For ZrPdSn (half-Heusler), the biaxial strain in the (111) plane is sought at which the strain normal to the plane amounts to 0.6 %, with a tolerance of 0.1 %. Calculations with MACE-MPA-0 in MACE 0.3.16 serve to find it. The settings open to calculation are restricted to -1.5, -0.75, +0.75 and +1.5 %.

At −1.5 %, the first run yields 1.3 %. The value obtained so far is too high. Since a crystal that is stretched in a plane usually gets thinner across it, the next run is made at −0.75 %, which gives 0.6 %. This value lies within the tolerance of the target, so the search is concluded after two runs.